Which of 12 crystals of space group P6_3/mmc has a longitudinal speed of sound of 2.6 km/s, within 0.2 km/s? The longitudinal speed of sound is calculated for one candidate at a time with PET-MAD-S 1.6 in UPET. The following table gives the volume per atom of the candidates, as obtained in earlier calculations.

```
candidate  volume per atom (Å³)
SrPdP                    21.948
GaInSe3                  24.893
GaInS3                   21.175
NaIn2                    26.173
Nb2BP                    14.169
NaAuTe                   26.811
GaInO3                   11.492
Ta3Al3C5                 11.168
BeInAs                   21.210
CaCuN                    13.384
AlCuO2                    9.925
Al                       15.986
```

Among crystals of space group P6_3/mmc, a larger volume per atom has mostly gone with a lower longitudinal speed of sound in earlier results. This trend guides the choice of candidates. The first candidate is GaInS3, with a calculated longitudinal speed of sound of 5.2 km/s. Because the value is too high, the search turns to NaAuTe, which has a larger volume per atom (26.811 Å³). The calculation gives 2.6 km/s. That meets the target of 2.6 km/s within the tolerance, and the search stops after two runs.